At which strain along [001] under uniaxial stress does the density of Ta2W2Si5Ge3 (Pm) reach 10.259 g/cm³, within 0.010 g/cm³? Calculations with r2SCAN in VASP 6.6.1 answer this. The available runs use 0, +1.2, +2.4 and +3.6 %, and nothing lies in between.

We start at +3.6 % and obtain 10.082 g/cm³.

So far the value is too low. We know that stretching a crystal usually lowers its density. This points to +1.2 % as the next setting, and it yields 10.261 g/cm³.

The search ends here, since the result matches 10.259 g/cm³ within the tolerance.

If we interpolate between the runs, we expect exactly 10.259 g/cm³ at about +1.23 %.